Screening crystals that contain phosphorus for a given minimum optical phonon frequency

Among 9 crystals that contain phosphorus, I searched for one whose minimum optical phonon frequency equals 152 cm⁻¹ to within 5 cm⁻¹, using revPBE calculations in SIESTA, one candidate at a time. Each candidate's volume per atom was already available from earlier calculations. I list them here.

```
candidate,structure,volume per atom (Å³)
K3P,P6_3/mmc,37.68
TaNbP2,Imm2,16.11
Al3P2N,P3m1,17.50
SrHfP2,R-3m,23.20
Al2PN,R3m,15.55
Al2PN,P-4m2,15.34
InAgPCl,P3m1,28.61
Ta2NbP3,P-6,18.29
Al3As2P,P3m1,23.10
```

Earlier results for crystals that contain phosphorus show that those with a larger volume per atom mostly have a lower minimum optical phonon frequency. I used this to guide the choice of the next candidate.

The first candidate is Ta2NbP3, whose minimum optical phonon frequency comes out as 34 cm⁻¹. Since the result falls short of the target, the next candidate has a smaller volume per atom. I took Al2PN (P-4m2) (15.34 Å³) and obtained 208 cm⁻¹. A linear estimate from the last two points gives a volume per atom of about 16.29 Å³, so I chose TaNbP2, whose volume per atom of 16.11 Å³ is the nearest among the remaining candidates. This gives 153 cm⁻¹. That is within the tolerance of the target, and I stopped the search at this crystal.